The biaxial strain in the (0001) plane at which ZnSiN2 (P3m1) reaches a given in-plane stress

Task: find the biaxial strain in the (0001) plane at which ZnSiN2 (P3m1) has an in-plane stress of −9.87 GPa, within 0.90 GPa. The runs use PBEsol+U in VASP. The available settings are -2, -1, +1 and +2 %, and no others.

The calculation at +1 % comes first. It gives 4.17 GPa.

The result is too high. Recall that more stretching needs more tensile stress. We therefore try −2 % and get −9.27 GPa.

This is within the tolerance. The search ends.